This memo describes a search among 16 crystals that contain lead for a crystal whose elastic constant C12 is 84 GPa, within 5 GPa. Each candidate is calculated in turn with SevenNet-l3i5 in SevenNet. The table below lists the volume per atom of every candidate, taken from earlier calculations.

```json
[
  {"candidate": "NbRuPb2O6 (P4/mmm)", "volume per atom (Å³)": 13.4},
  {"candidate": "GeSnPbC (P3m1)", "volume per atom (Å³)": 22.8},
  {"candidate": "La2SnPbO6 (R-3)", "volume per atom (Å³)": 16.6},
  {"candidate": "CaNb2PbO6 (P4/mmm)", "volume per atom (Å³)": 13.6},
  {"candidate": "RbPbI3 (cubic perovskite)", "volume per atom (Å³)": 51.4},
  {"candidate": "SiSn2Pb (R3m)", "volume per atom (Å³)": 34.3},
  {"candidate": "Na2Pb6BiSbO12 (R-3)", "volume per atom (Å³)": 16.2},
  {"candidate": "ErZnPb (half-Heusler)", "volume per atom (Å³)": 24.4},
  {"candidate": "BaSn2PbO6 (P4/mmm)", "volume per atom (Å³)": 14.4},
  {"candidate": "ZrNbPb2O6 (P4/mmm)", "volume per atom (Å³)": 14.5},
  {"candidate": "ZnGa2PbO6 (P-6m2)", "volume per atom (Å³)": 12.4},
  {"candidate": "SnPb3Te3S (P4/mmm)", "volume per atom (Å³)": 32.8},
  {"candidate": "Cr3NiPb4 (P-3m1)", "volume per atom (Å³)": 23.1},
  {"candidate": "NaYPb2O6 (P4/mmm)", "volume per atom (Å³)": 15.0},
  {"candidate": "MgCdPb2Sb4 (I-4)", "volume per atom (Å³)": 38.6},
  {"candidate": "HfPbO3 (cubic perovskite)", "volume per atom (Å³)": 14.4}
]
```

In earlier results for crystals that contain lead, the volume per atom and the elastic constant C12 mostly move in opposite directions, so that a larger volume per atom tends to mean a lower elastic constant C12. The candidates are picked with this in mind.

1. Starting with Na2Pb6BiSbO12, the calculated elastic constant C12 is 58 GPa.
2. Since the value is too low, the next choice is CaNb2PbO6, with a smaller volume per atom of 13.6 Å³. The result is 85 GPa.

This crystal meets the requirement, and the search ends here.